# Matching a set density of states near the Fermi level within films with (100) faces that contain germanium

Which of 10 films with (100) faces that contain germanium has a density of states near the Fermi level of 1.318 states/eV per atom, within 0.020 states/eV per atom? The density of states near the Fermi level is calculated for one candidate at a time with PBEsol in VASP.

Previously calculated mean nearest-neighbour distance for each candidate:

| candidate | crystal structure | film | mean nearest-neighbour distance (Å) |
|---|---|---|---|
| Cu3Ge(100) | Pmmn | 10.4 Å | 2.56 |
| NiPdGe(100) | P4/nmm | 9.0 Å | 2.38 |
| Si2GeSnC2(100) | I-4m2 | 6.9 Å | 2.01 |
| Pt4Si2GeSn(100) | – | 10 Å, Sn at the surface | 2.46 |
| YTiGe(100) | P4/nmm | 8.0 Å | 2.73 |
| SrPd2Ge2(100) | I4/mmm | 6.5 Å | 2.60 |
| Ni2SiGe(100) | Pmn2_1 | 6.7 Å | 2.28 |
| Ti2Si3Ge(100) | C2 | 6.3 Å | 2.54 |
| PdPtSiGe(100) | Pmn2_1 | 7.2 Å | 2.40 |
| TaPdMoSi2Ge(100) | – | 8 Å, Pd at the surface | 2.61 |

In earlier results for films with (100) faces that contain germanium, the density of states near the Fermi level is mostly higher when the mean nearest-neighbour distance is larger. This is used to choose the next candidate.

Starting with Pt4Si2GeSn(100) gives a density of states near the Fermi level of 0.247 states/eV per atom.

Too low. The next choice is YTiGe(100), whose mean nearest-neighbour distance is larger at 2.73 Å. It yields 1.308 states/eV per atom.

This is the crystal sought, and the search ends.